The question is which biaxial strain in the (001) plane gives ZnHg2Te3 (C2) a band gap of 0.45 eV, allowing 0.01 eV. It is settled by PBE calculations in Quantum ESPRESSO 7.5. Calculations are available only at the following settings: -1, 0, +1 and +2 %.

At 0 %, the starting point, the result is 0.56 eV. The result exceeds the target. To find the direction, a second run follows at +1 % and yields 0.67 eV. The last two runs, joined by a straight line, point to roughly -1.0 %. -1 % is the closest setting available and yields 0.45 eV. Here the result is close enough to 0.45 eV to fall within the tolerance, which ends the search.